Among 16 crystals of four elements, the aim was to find one with a longitudinal speed of sound of 8.2 km/s, within 0.2 km/s. Each candidate was calculated separately with MACE-MPA-0+D3(BJ) in MACE 0.3.16.

The following table gives the mean nearest-neighbour distance of the candidates, which had been calculated earlier.

| candidate | structure | mean nearest-neighbour distance (Å) |
|---|---|---|
| LiAlCd2Te4 | I-42m | 2.69 |
| Sr2Ca2As2O | I4/mmm | 2.62 |
| CaAgPO4 | Cmcm | 1.78 |
| LaYAl2O6 | Imm2 | 1.99 |
| GaBSbP | P3m1 | 2.16 |
| CuSiBiS | R3m | 2.31 |
| Ba2CuAgO3 | Cm | 2.08 |
| Mg2Pb3SeS4 | R3m | 2.79 |
| LaTaSn2O6 | C2/m | 2.10 |
| Al2B3PN4 | Imm2 | 1.73 |
| Mg2TiGeO6 | R3 | 1.91 |
| Lu2TaNbO8 | P2 | 1.97 |
| Ba3Ti2SnO9 | Amm2 | 2.11 |
| Ti2SnPbO6 | I4mm | 1.98 |
| Sc2SiGeO7 | Cm | 1.76 |
| AgBiAsI | R3m | 2.89 |

Earlier results for crystals of four elements showed that those with a larger mean nearest-neighbour distance mostly had a lower longitudinal speed of sound, and this was used to guide the choice of candidates.

I started with LaTaSn2O6, which gave 4.5 km/s.

Since the result was below the target, I moved to a smaller mean nearest-neighbour distance and took Al2B3PN4 (1.73 Å). This gave 10.6 km/s.

From a straight line through the last two results, the target corresponded to a mean nearest-neighbour distance of about 1.88 Å. Among the candidates left, Mg2TiGeO6 was nearest at 1.91 Å. Its result was 8.1 km/s.

This was the crystal that was being looked for, so the search ended.